## Search over biaxial strain in the (001) plane for a target in-plane stress in YScSi2O7 (C2)

For YScSi2O7 (C2), the biaxial strain in the (001) plane is adjusted until the in-plane stress comes to -4.2 GPa, within 0.4 GPa. The in-plane stress is calculated with PBE in VASP 6.6.1. Runs are available only at -2, -1, +1 and +2 %.

The first setting is -1 %. It gives -2.2 GPa. The last result was too high. The next setting was chosen on the side indicated by a known effect. That effect is that more stretching needs more tensile stress. With -2 %, the value is -4.5 GPa. This value lies close enough to the target of -4.2 GPa. The search is complete. An exact value of -4.2 GPa would lie at about -1.87 %, by interpolation between the runs.